Among 16 crystals of four elements, we look for a longitudinal speed of sound of 4.8 km/s, allowing 0.1 km/s. Candidates are calculated one after another with MACE-MPA-0 in MACE 0.3.16.

The table below gives the known mean atomic mass of every candidate.

| candidate | structure | mean atomic mass (u) |
|---|---|---|
| Sc2AlIn2N5 | C2/m | 41.66 |
| CsRb5Br2O2 | I4/mmm | 75.21 |
| AlGaSbAs | P3m1 | 73.35 |
| MnFeBi2O6 | R-3 | 62.47 |
| PtIr3Si3Ge | Pm | 116.08 |
| MnFeNi5Pd | P4/mmm | 63.83 |
| Ti3GeN4O2 | P1 | 30.43 |
| ZrSi2GeO8 | P-1 | 29.00 |
| Li2TaNbO6 | P4/m | 38.37 |
| Cd2MoSiO7 | Cm | 41.90 |
| Zr2SnPb3O9 | Cm | 71.12 |
| HfSiGe2O8 | C222 | 39.99 |
| BaSr2Nb3O9 | P4/mmm | 49.02 |
| InFeBi2O6 | R3 | 68.46 |
| LiLa3Au2O6 | C2/m | 76.13 |
| BaZrAl2O6 | P2_1/c | 37.85 |

Earlier results for crystals of four elements show that those with a higher mean atomic mass mostly have a lower longitudinal speed of sound, which guides our choice among them.

We start with Li2TaNbO6, which gives 7.0 km/s.

The result is above the target. Next is Zr2SnPb3O9, with a higher mean atomic mass of 71.12 u, giving 4.8 km/s.

With this result the crystal meets the target of 4.8 km/s, and we stop after two runs.